The question is which biaxial strain in the (001) plane brings the band gap of RbNbO3 (Amm2) to 3.532 eV, within 0.006 eV. It is answered by HSE06 calculations carried out with Quantum ESPRESSO. The calculations used crystal structures relaxed with PBEsol. Runs are available at -4.5, -3, -1.5 and 0 % and at no intermediate or further settings.

The run at 0 % is the first and gives 3.504 eV. The first run used a setting at one end of the available range, and the result was too low. Only settings on one side are therefore left, and −1.5 % was run next. It gave 3.530 eV. This is within the tolerance, so the search ends after two runs.